# Search among crystals of space group Pmm2 for a given transverse speed of sound

The task is to find, among 12 crystals of space group Pmm2, one with a transverse speed of sound of 1.32 km/s within 0.09 km/s. Candidates are calculated one by one with PET-OMat-S in UPET. The following table lists the mean nearest-neighbour distance for every candidate, taken from earlier calculations.

| candidate | mean nearest-neighbour distance (Å) |
|---|---|
| Co3Ni2Cu3 | 2.479 |
| FeCoNi | 2.474 |
| Al5InAs4P2 | 2.458 |
| Al5GaAs5P | 2.450 |
| GaIn3SbP3 | 2.540 |
| TiAlCu6 | 2.558 |
| AlBAsN | 1.824 |
| FeCoPt2 | 2.611 |
| CaMgAsI | 2.760 |
| Ga6As4PN | 2.287 |
| Ti3TaSi4 | 2.659 |
| Ag5AuSn2 | 2.961 |

Among crystals of space group Pmm2, a larger mean nearest-neighbour distance has mostly gone with a lower transverse speed of sound in earlier results, and the search uses this as a guide.

The first candidate is Ga6As4PN, with a transverse speed of sound of 2.91 km/s.

The result is too high. A crystal with a larger mean nearest-neighbour distance follows, CaMgAsI at 2.760 Å, and gives 1.30 km/s.

Its result meets the target of 1.32 km/s within the tolerance, and the search among the crystals ends.